Which share of Ge replaced by Si gives the target lattice parameter a for SrEuGe4 (I-4m2)

The question was at which share of Ge replaced by Si the lattice parameter a of SrEuGe4 (I-4m2) reached 4.4742 Å, within 0.0100 Å. I answered it with calculations using PBEsol in VASP 6.6.1. The calculations could only be run at 0, 25, 50, 75 and 100 %.

Starting at 50 %, I got 4.3807 Å. This was too low. With only one result I could not tell which way to move, so the second run was at 0 %, giving 4.4725 Å. The result was within the tolerance, which ended the search after two runs.